Finding the biaxial strain in the (001) plane that gives Si2GeC (I-42d) the wanted minimum direct gap

The aim was to find the biaxial strain in the (001) plane at which Si2GeC (I-42d) has a minimum direct gap of 0.81 eV, to within 0.03 eV, using GLLB-SC calculations in GPAW. Before the calculations, the structures were relaxed with a different method, r2SCAN. Calculations are available only at -1, 0, +1 and +2 %, so the answer is limited to these settings.

Starting at -1 %, we obtain 1.20 eV.

With the first run at an extreme setting giving too high a value, there was only one way to go, and +1 % was run next, giving 0.82 eV.

This is within the tolerance, which ends the search after two runs.